The question here is at which strain along [11-20] under uniaxial stress the minimum direct gap of MoS2 (R3m) reaches 2.25 eV, within 0.01 eV. It is answered with HSE06@PBE calculations in GPAW. The geometries are taken from an earlier relaxation carried out with PBE+D3(BJ). For this question the available runs cover 0, +1.2, +2.4 and +3.6 % only.

Starting at 0 %, the calculation gives 2.28 eV. Too high at the extreme setting, so the next run moves inward. At +2.4 % the result is 2.14 eV. The results at 0 % and +2.4 % enclose the target. The run at +1.2 %, which lies between them, comes out at 2.21 eV. Between the neighbouring settings 0 % and +1.2 % the result passes the target of 2.25 eV, but neither of them lands within the tolerance. The best available is 0 %, which gives 2.28 eV, and a straight line drawn between the two results meets the target at about +0.5 %.

The runs described above are listed in the table below in the order in which they were made.

```json
[
  {"strain (%)": 0, "minimum direct gap (eV)": 2.28},
  {"strain (%)": 2.4, "minimum direct gap (eV)": 2.14},
  {"strain (%)": 1.2, "minimum direct gap (eV)": 2.21}
]
```